Among 14 films that contain sulfur, we look for one with an electron affinity of 3.73 eV, within 0.08 eV. The electron affinity is calculated with PBEsol using Quantum ESPRESSO, for one candidate after another. The following table shows the band gap of the candidates, as found in earlier calculations.

| candidate | crystal structure | film | band gap (eV) |
|---|---|---|---|
| Mg2Zn2SeS3(11-20) | P3m1 | 3.9 Å | 2.9 |
| KCu3S2(100) | C2/m | 19.8 Å | 0.3 |
| LiNbS3(11-20) | R-3 | 9.2 Å | 0.8 |
| Pt2Se3S(010) | Cm | 3.7 Å | 0.8 |
| CaSO4(100) | Cmcm | 10.5 Å | 5.7 |
| HfSO(001) | P2_13 | 11.3 Å | 2.1 |
| CdPbSeS(11-20) | R3m | 8.2 Å | 1.2 |
| Sn5Se4S(11-20) | R-3m | 8.4 Å | 0.7 |
| Pb2TeS(11-20) | P3m1 | 6.5 Å | 0.5 |
| Na2PS3(110) | C2/m | 11.1 Å | 2.8 |
| VGaS4(110) | Cmcm | 16.9 Å | 0.6 |
| Mg4CdS5(100) | I-4m2 | 6.0 Å | 2.6 |
| MgS(001) | rock salt | 10.4 Å | 2.9 |
| Zn2SeS(010) | Pmc2_1 | 6.7 Å | 1.8 |

Since earlier results for films that contain sulfur show that a larger band gap mostly goes with a smaller electron affinity, we can use the band gap to guide the choice.

We begin with CaSO4(100). Its electron affinity comes out as 1.77 eV. That is too low, so the next candidate should have a smaller band gap: Mg4CdS5(100), at 2.6 eV. It gives 3.42 eV. A straight line through the last two results puts the target at a band gap of about 2.0 eV. Of the remaining candidates, HfSO(001) comes nearest, with 2.1 eV, and gives 2.92 eV. With HfSO(001), the value moved away from the target rather than towards it. The band gap alone does not decide the outcome, so the search goes on. As the value falls short of the target, a crystal with a smaller band gap is chosen next. This is LiNbS3(11-20), at 0.8 eV, and the result is 5.49 eV. A linear estimate from the two most recent results suggests a band gap of roughly 1.7 eV. The closest candidate left is Zn2SeS(010), at 1.8 eV, which yields 3.77 eV. Since the result lies within the tolerance of the target, this is the crystal we were searching for.